Which of 11 crystals of space group Cmmm has a maximum atomic spin moment of 2.147 μB, within 0.100 μB? We calculate the maximum atomic spin moment for one candidate at a time. Each run uses WC in SIESTA. Earlier calculations give the volume per atom of every candidate. These values are listed below.

| candidate | volume per atom (Å³) |
|---|---|
| VWO4 | 10.49 |
| Mn3Zn4Ag | 13.49 |
| VW3O8 | 10.78 |
| Ti2VWO8 | 10.54 |
| Mn3Zn4Au | 13.57 |
| NbVO4 | 10.82 |
| Zr2VWO8 | 11.87 |
| Mn3Zn4Cu | 12.62 |
| TiVO4 | 10.06 |
| La3TiAl2O9 | 11.28 |
| CoMoSi4 | 12.83 |

We know something about crystals of space group Cmmm from earlier results. Their volume per atom and maximum atomic spin moment mostly rise together. So a candidate with a larger volume per atom likely has a larger maximum atomic spin moment. Ti2VWO8 is calculated first. Its maximum atomic spin moment is 1.770 μB. The result is below the target. The next candidate should have a larger volume per atom. We take NbVO4, whose volume per atom is 10.82 Å³. It gives 1.482 μB. With NbVO4, the result moved in the wrong direction. The rule of thumb failed here. Other factors besides the volume per atom must matter. The search goes on. We are below the target. Next is Zr2VWO8, with a larger volume per atom of 11.87 Å³. Its result is 2.122 μB. With 2.122 μB, Zr2VWO8 hits the target. The search ends after three runs.